To find the share of Se replaced by S that brings the Debye temperature of CdHgTeSe (R3m) to 182 K (tolerance 1 K), we ran a series of Stillinger-Weber calculations in LAMMPS. Within this study, runs can be made at 0, 33.3, 66.7 and 100 % and at no other setting.

Our initial setting of 0 % gives 178 K. 66.7 % was tried next, because the first run, made at the end of the range of settings, gave a value that was too low and left candidates on one side only. It gave 186 K. The linear estimate from the last two runs is about 33 %. Choosing the nearest setting, 33.3 %, gives 182 K. The result agrees with the target of 182 K within the tolerance, so the search stopped here.